The aim is to find the pressure at which the density of Si5Ge3Sn4 (Cm) reaches 4.343 g/cm³, within 0.030 g/cm³. This is determined by calculations with PBE in CP2K. Only the settings 0, 2, 4, 6 and 8 GPa can be used for the runs.

The first setting tested was 0 GPa, giving 4.134 g/cm³.

As the result is too low and pressure raises the density, the search was moved accordingly. With 4 GPa, 4.416 g/cm³ was obtained.

Since the target is bracketed by the runs at 0 GPa and 4 GPa, the next run was placed at 2 GPa, giving 4.283 g/cm³.

No setting meets the target. The target of 4.343 g/cm³ lies between the results for the neighbouring settings 2 GPa and 4 GPa, but neither is within the tolerance. The closest result, 4.283 g/cm³, was obtained with 2 GPa. Linear interpolation between the two results reaches the target at about 2.9 GPa.

The sequence of runs is reproduced in the table that follows.

| pressure (GPa) | density (g/cm³) |
|---|---|
| 0 | 4.134 |
| 4 | 4.416 |
| 2 | 4.283 |